We search for the biaxial strain in the (0001) plane that brings the density of Al3In3As5P (P3m1) to 4.47 g/cm³, allowing 0.02 g/cm³, using PET-OMAD-S in UPET. The setting can take the values -3, -1.5, 0, +1.5 and +3 %, and runs at intermediate settings are not possible.

A first run at 0 % yields 4.60 g/cm³.

So far the result is too high. It is known that stretching a crystal usually lowers its density. This points to +1.5 % as the next setting, which yields 4.50 g/cm³.

The value moved toward the target without reaching it. At +3 %, further on, the result is 4.41 g/cm³.

Between the neighbouring settings +1.5 % and +3 %, the result passes 4.47 g/cm³, but neither setting lands within the tolerance. The best available is +1.5 %, which gives 4.50 g/cm³. Interpolating linearly between the two results gives an estimate of about +2.0 %.